## Searching among crystals of three elements for a crystal with a chosen formation energy

Target for this search: a formation energy of -3.199 eV/atom, within 0.090 eV/atom, among 11 crystals of three elements. Candidates are calculated in turn with TM in VASP.

Each candidate's mean nearest-neighbour distance, taken from earlier calculations, appears in the following table.

\begin{tabular}{lrr}
\hline
candidate & structure & mean nearest-neighbour distance (Å) \\
\hline
Sn3PbTe4 & Pm-3m & 3.1653 \\
ScWO4 & Cmmm & 1.9838 \\
Hf3Ta5N8 & Amm2 & 2.2128 \\
Sr3Ga2S6 & I4/mmm & 2.5112 \\
Sn4TeSe3 & Cmmm & 2.9867 \\
ZnHgSe2 & P-4m2 & 2.5320 \\
HfNbN2 & Pmm2 & 2.2452 \\
InAgS2 & I-42d & 2.4919 \\
TaMoN2 & Pmma & 2.1836 \\
ScIn2N3 & Immm & 2.2845 \\
CaTiO3 & R-3 & 1.9803 \\
\hline
\end{tabular}

In earlier results for crystals of three elements, mean nearest-neighbour distance and formation energy mostly rise together: a larger mean nearest-neighbour distance goes with a higher formation energy. This guides the choice.

1. A first calculation on Sn4TeSe3 yields -0.406 eV/atom.
2. Too high. Next is CaTiO3, whose mean nearest-neighbour distance of 1.9803 Å is smaller, with a result of -3.209 eV/atom.

That matches -3.199 eV/atom closely enough, so the search stops after two runs.